**On the minimum direct gap of crystals that contain chlorine and the search for a target value**

To identify which of 8 crystals that contain chlorine has a minimum direct gap of 5.6 eV within 0.2 eV, we compute the minimum direct gap of individual candidates sequentially with r2SCAN+D3(BJ) in GPAW.

Known values of mean atomic mass for the candidates are given below.

| candidate | structure | mean atomic mass (u) |
|---|---|---|
| Cd2I3Cl | R-3m | 106.83 |
| Zn3CdCl8 | R-3m | 49.35 |
| NaAg3Cl4 | P-43m | 61.05 |
| Au5HCl4 | I4/mmm | 112.77 |
| Te3Cl2 | P2_1/c | 90.74 |
| HCl | Cmc2_1 | 18.23 |
| ZnCl2 | P4_2/nmc | 45.43 |
| NbS2Cl2 | C2/m | 45.59 |

Within crystals that contain chlorine, a higher mean atomic mass has mostly been found together with a smaller minimum direct gap in previous results, and this observation informs which candidate is examined next.

We begin with Te3Cl2, for which the minimum direct gap comes out as 1.6 eV. The value lies below the target. The next candidate, HCl, has a lower mean atomic mass of 18.23 u and gives 6.5 eV. With the result too high, ZnCl2 is selected for its higher mean atomic mass (45.43 u). Its calculated value is 4.5 eV. After three runs, no crystal satisfying the criterion was identified. The closest result is 6.5 eV for HCl. According to the guiding rule and the data collected, the sought crystal should exhibit a mean atomic mass between 18.23 u and 45.43 u, and none of the candidates not yet examined lies there.